### Screening crystals that contain nickel by Debye temperature

The task is to find which of 15 crystals that contain nickel has a Debye temperature of 601 K, within 9 K. The Debye temperature is calculated for one candidate at a time with PBEsol in VASP.

For each candidate, the mean nearest-neighbour distance is already available from earlier calculations. The values are as follows.

| candidate | structure | mean nearest-neighbour distance (Å) |
|---|---|---|
| Al3Ni4Sn | Im-3m | 2.5418 |
| K2NiAs2 | Cmcm | 2.7098 |
| Hf4Ni4GeSn3 | P-43m | 2.5702 |
| Al3NiAgIr | P4mm | 2.5600 |
| NiPtSiGe | Pmc2_1 | 2.3417 |
| InNi | CsCl type | 2.6855 |
| Ni2Sn | P6_3/mmc | 2.4968 |
| Ni4SiGeO8 | F-43m | 1.8123 |
| Fe3Ni | Fm-3m | 2.4337 |
| Al4NiIr2Ru | Pmmm | 2.5487 |
| Al5CoNi4 | P4/mmm | 2.4695 |
| Li2InNi | F-43m | 2.6510 |
| Ni3Ag | Cu3Au type | 2.5642 |
| LuNi2Ge2 | I4/mmm | 2.4640 |
| YSc3Ni4Bi4 | P-43m | 2.6810 |

Among crystals that contain nickel, a larger mean nearest-neighbour distance has mostly gone with a lower Debye temperature in earlier results, and the search uses this to choose the next candidate.

First up is Hf4Ni4GeSn3, with a result of 358 K.

Since the value is too low, we pick Ni4SiGeO8, whose mean nearest-neighbour distance is smaller at 1.8123 Å. The calculation gives 595 K.

Since this matches 601 K within the tolerance, the search ends with this crystal.